How a crystal with a target formation energy is picked out from crystals of four elements

Among 10 crystals of four elements, the one with a formation energy of -0.3336 eV/atom is to be found, to within 0.0800 eV/atom. The candidates are calculated one at a time in CP2K 2026.2 with PBEsol.

Before the search is started, the known values of mean nearest-neighbour distance for the candidates are listed, taken from earlier calculations.

| candidate | structure | mean nearest-neighbour distance (Å) |
|---|---|---|
| Ti6AlSnC2 | Fm-3m | 2.2654 |
| AlNiRuW | F-43m | 2.5825 |
| BaCdSO | Cmcm | 2.4465 |
| Cd6Te3Se2S | C2/m | 2.8529 |
| Ni6PtIrSi8 | Pm | 2.2995 |
| CoNiGeS4 | Cm | 2.2108 |
| Sr2NbSbO6 | P4/mmm | 2.2136 |
| HfVSn2O8 | Immm | 1.9918 |
| Co2NiPtSi8 | C2/m | 2.3099 |
| NbSnPb2O6 | P4mm | 2.0919 |

In earlier results for crystals of four elements, crystals with a larger mean nearest-neighbour distance mostly showed a higher formation energy. Candidates are therefore picked with this trend in mind.

To begin with, the formation energy of NbSnPb2O6 is calculated. It is -1.6830 eV/atom. The result lies below the target. For this reason BaCdSO is taken next, as its mean nearest-neighbour distance is larger (2.4465 Å). A value of -1.6503 eV/atom is obtained. This result is too low, so a crystal with a larger mean nearest-neighbour distance is chosen next: Cd6Te3Se2S, whose mean nearest-neighbour distance is 2.8529 Å. It gives -0.3412 eV/atom. This crystal is therefore the one that was looked for, and the search is complete.